This protocol describes a search through 11 crystals of space group P-3m1 for a transverse speed of sound of 2.285 km/s, within 0.070 km/s. The candidates are calculated one by one with MACE at the MACE-MPA-0 level. The table below lists the mean nearest-neighbour distance of each candidate, known from earlier calculations.

```
candidate   mean nearest-neighbour distance (Å)
Fe3Co2Pd                                  2.463
TiMnSb2                                   2.739
BaSr2Nb3O9                                2.208
Ti3Be2Ga                                  2.563
Cd3Se2S                                   2.821
LuInCu2O4                                 1.946
HfTi2C3                                   2.213
In3Rh2                                    2.748
Ba3HfTi2O9                                2.185
Mg2PbS3                                   2.698
Ba3Zr2PbO9                                2.305
```

Among crystals of space group P-3m1, a larger mean nearest-neighbour distance mostly goes with a lower transverse speed of sound, as earlier results show. We use this to choose which candidate to calculate. We begin with Mg2PbS3. Result: 2.782 km/s. The value exceeds the target. A candidate with a larger mean nearest-neighbour distance is Cd3Se2S (2.821 Å), and its result is 2.063 km/s. The last two results, on a straight line, point to a mean nearest-neighbour distance of roughly 2.783 Å. Among those left, In3Rh2 is closest (2.748 Å). Result: 2.197 km/s. A straight line through the two latest points gives a mean nearest-neighbour distance of about 2.700 Å. The nearest candidate left is TiMnSb2 (2.739 Å), which gives 2.301 km/s. This is within tolerance: TiMnSb2, with 2.301 km/s (target 2.285 km/s, four runs in total).